For As2Se3 (single layer), we search for the strain along a shortest lattice vector under uniaxial stress that brings the minimum direct gap to 1.622 eV, allowing a deviation of 0.007 eV. All runs use LDA in GPAW 26.7.0. The atomic positions and cell shapes come from an earlier relaxation with PBEsol. Only the following settings are available for runs: -1.6, -0.8, 0, +0.8 and +1.6 %.

The first run, at 0 %, gives 1.588 eV.

The value is below the target. With only one run we do not yet know the direction, so we try -0.8 % and obtain 1.549 eV.

The linear estimate from the last two runs is about +0.70 %. The nearest setting we can use is +0.8 %, and it yields 1.623 eV.

We have reached the target of 1.622 eV within the tolerance, which ends the search.